Finding one of the crystals of space group R3m with the wanted elastic constant C13

We set out to find which of 13 crystals of space group R3m has an elastic constant C13 of 119.01 GPa, within 0.90 GPa, calculating the elastic constant C13 with LDA in CP2K for one candidate at a time.

Earlier calculations have already given the mean nearest-neighbour distance for every candidate, and these values are collected in the following table.

```
candidate    mean nearest-neighbour distance (Å)
AlBP2                                     2.0619
BiSb3Se6                                  2.8372
CdHgSeS                                   2.5420
AlSbPN                                    2.1159
GeSb2Te2Se2                               2.8441
GeAs2Te3S                                 2.7404
GaBN2                                     1.6405
Bi3SbS6                                   2.7485
Ge5Sn2C                                   2.3111
Si7Sn3                                    2.4291
BiSbSe3                                   2.8501
GeBi2Te3S                                 2.9130
GeSb2Te3S                                 2.8651
```

For crystals of space group R3m, previous results indicate that the elastic constant C13 tends to be lower where the mean nearest-neighbour distance is larger, and the choice of the next candidate followed this trend.

1. Our starting point was BiSbSe3, for which the calculation gave 30.73 GPa.
2. As that fell short of the target, GaBN2 followed, a crystal with a smaller mean nearest-neighbour distance (1.6405 Å), and it gave 119.28 GPa.

That matches the target of 119.01 GPa, and the search was complete.